For 10 crystals of space group C2/c, the band gap is calculated successively with r2SCAN in the unnamed plane-wave code until one is found with a value of 4.7 eV, within 0.2 eV.

Previous calculations have established the mean nearest-neighbour distance of each candidate, and these values are summarized in the table.

<table>
<tr><th>candidate</th><th>mean nearest-neighbour distance (Å)</th></tr>
<tr><td>NaNbO3</td><td>1.99</td></tr>
<tr><td>ScSbS2</td><td>2.58</td></tr>
<tr><td>CO2</td><td>1.37</td></tr>
<tr><td>Sn3TeSe2</td><td>2.99</td></tr>
<tr><td>Sr3Si2P4</td><td>2.52</td></tr>
<tr><td>Nb2O5</td><td>1.86</td></tr>
<tr><td>Sc3GaN4</td><td>2.20</td></tr>
<tr><td>ScGaInN3</td><td>2.16</td></tr>
<tr><td>Nb2S5</td><td>2.28</td></tr>
<tr><td>Mn5Ge2</td><td>2.57</td></tr>
</table>

Among crystals of space group C2/c, previous calculations indicate that a larger mean nearest-neighbour distance generally accompanies a smaller band gap. The search is directed accordingly. The initial candidate, Sc3GaN4, gives a value of 1.1 eV. Because this value is below the target, the next calculation concerns CO2, whose mean nearest-neighbour distance is smaller, at 1.37 Å. It returns 6.1 eV. As the result is too high, Nb2O5 is chosen next, its mean nearest-neighbour distance of 1.86 Å being larger. It produces 3.1 eV. The search ended without a match. The results obtained and the rule that guided the search indicate that the sought crystal would have a mean nearest-neighbour distance between 1.37 Å and 1.86 Å, yet none of the remaining candidates falls within that range. The closest result was that of CO2, at 6.1 eV.